Lattice parameter c of NaCoO2 (R-3m) as a function of share of Co replaced by Ti

This section finds the share of Co replaced by Ti giving NaCoO2 (R-3m) a lattice parameter c of 16.0828 Å, within 0.0500 Å, using r2SCAN calculations in VASP. Runs exist for 0, 33.3, 66.7 and 100 % only. Other settings are not covered.

Starting value: 15.9810 Å at 33.3 %. Since the result falls short of the target and one run cannot show the trend, 66.7 % is tried next. Result: 16.1097 Å. That lies within the tolerance, so no further runs are made. An exact value of 16.0828 Å corresponds, by interpolation, to about 59.7 %.